This search goes through 11 crystals of space group R-3m that contain palladium to find a formation energy of -0.4095 eV/atom, within 0.0500 eV/atom. One candidate is calculated at a time, using PBEsol in VASP 6.6.1. Known values of the mean nearest-neighbour distance, from earlier calculations, are listed for each candidate below.

```json
[
  {"candidate": "FeCo2Pd4", "mean nearest-neighbour distance (Å)": 2.59},
  {"candidate": "KPd2O3", "mean nearest-neighbour distance (Å)": 2.13},
  {"candidate": "TaPd", "mean nearest-neighbour distance (Å)": 2.83},
  {"candidate": "InPd", "mean nearest-neighbour distance (Å)": 2.78},
  {"candidate": "MgPdO2", "mean nearest-neighbour distance (Å)": 2.13},
  {"candidate": "Fe2CoPd", "mean nearest-neighbour distance (Å)": 2.49},
  {"candidate": "Co3Pd2", "mean nearest-neighbour distance (Å)": 2.52},
  {"candidate": "CoPdSi4", "mean nearest-neighbour distance (Å)": 2.32},
  {"candidate": "Li3PdRu3O8", "mean nearest-neighbour distance (Å)": 2.05},
  {"candidate": "Pd3Bi2Te2", "mean nearest-neighbour distance (Å)": 2.73},
  {"candidate": "CoCu3Pd4O8", "mean nearest-neighbour distance (Å)": 1.92}
]
```

For crystals of space group R-3m that contain palladium, earlier results show that the formation energy is mostly higher where the mean nearest-neighbour distance is larger. This helps in choosing which candidate to try.

The first candidate is FeCo2Pd4. Its formation energy comes out as 0.0634 eV/atom.

The value lies above the target, so the next candidate needs a smaller mean nearest-neighbour distance. KPd2O3, with 2.13 Å, gives -0.8797 eV/atom.

Joining the last two results by a straight line suggests a mean nearest-neighbour distance of about 2.36 Å. CoPdSi4, at 2.32 Å, is the nearest remaining candidate and gives -0.4522 eV/atom.

This is the crystal the search was aiming for.